**Identifying, among crystals of three elements, a crystal with a given maximum zone-centre phonon frequency without LO shift**

Which of 12 crystals of three elements comes to a maximum zone-centre phonon frequency without LO shift of 465 cm⁻¹, within 20 cm⁻¹, was determined through successive PBE calculations in the unnamed plane-wave code, one candidate per run. The candidates are listed below together with their known mean atomic masses.

| candidate | structure | mean atomic mass (u) |
|---|---|---|
| MoSiC2 | P6_3mc | 37.01 |
| Na2FeO4 | Cmcm | 23.69 |
| TaNb2Sb3 | Cm | 122.01 |
| YAgO2 | P6_3/mmc | 57.19 |
| HfSi2Ge3 | Cm | 75.42 |
| Y4As3F3 | P2/m | 63.74 |
| Ta3NbC4 | Pm-3m | 85.47 |
| NbCrO4 | Cmmm | 34.82 |
| Si2SnO6 | C222 | 30.10 |
| TiAl2Co | Heusler | 40.19 |
| TaNb2C3 | P-6m2 | 67.13 |
| TiReSi | P-62m | 87.39 |

Earlier results for crystals of three elements show that those with a higher mean atomic mass mostly have a lower maximum zone-centre phonon frequency without LO shift, and this trend guided the choice.

1. The search begins with Na2FeO4, which gives 874 cm⁻¹.
2. The result lies above the target, and the search moves to a higher mean atomic mass. For TaNb2C3 (67.13 u) the calculation yields 628 cm⁻¹.
3. Drawing a straight line through the last two points suggests a mean atomic mass of roughly 95.91 u, and TiReSi, at 87.39 u, is the closest candidate left. Its value is 470 cm⁻¹.

Its result meets the target of 465 cm⁻¹ within the tolerance, which identifies it as the crystal sought.